The question was which pressure brings the volume per atom of ZrSnS2 (R-3m) to 21.10 Å³, give or take 0.04 Å³. I answered it with PBEsol runs in VASP. We can only run it at 0, 0.5, 1 and 2 GPa.

The starting point was 0 GPa, which gave 21.50 Å³. The value is too high. From physics, pressure lowers the volume per atom. So the next run uses 1 GPa. The result is 21.08 Å³. This lies within the tolerance of the target. The search took two runs. Between the runs, an interpolation puts exactly 21.10 Å³ near 0.952 GPa.